# Strain along [001] under uniaxial stress required for a target lattice thermal conductivity at 300 K in Na2Se (antifluorite)

This entry documents a search for the strain along [001] under uniaxial stress at which Na2Se (antifluorite) attains a lattice thermal conductivity at 300 K of 3.7 W/(m K) (tolerance 0.1 W/(m K)), using PBEsol in GPAW. The search is restricted to the computed settings, namely -3, -1.5, 0, +1.5 and +3 %.

The search begins at 0 %, where the result is 4.3 W/(m K).

This is above the target. Since one run does not show which direction to take, a second run is made at +3 %, giving 3.7 W/(m K).

With this result the target of 3.7 W/(m K) is met within the tolerance, and the search ends.